# Reaching a target strain normal to the plane in Al4As3P (R3m) by varying the biaxial strain in the (0001) plane

Which biaxial strain in the (0001) plane gives Al4As3P (R3m) a strain normal to the plane of 0.9 %, within 0.2 %? We find out by calculation with GFN1-xTB in tblite. Only the settings -3, -1.5, +1.5 and +3 % are open to us.

We begin at -3 %. The result is 2.0 %. At this point the value is too high. A known fact helps here: a crystal that is stretched in a plane usually gets thinner across it. It points the search toward +1.5 %. The value for +1.5 % is -1.0 %. A linear estimate from the last two runs points to about -1.3 %. The closest setting we can use is -1.5 %. The result there is 1.0 %. This falls within the tolerance. No further runs are needed.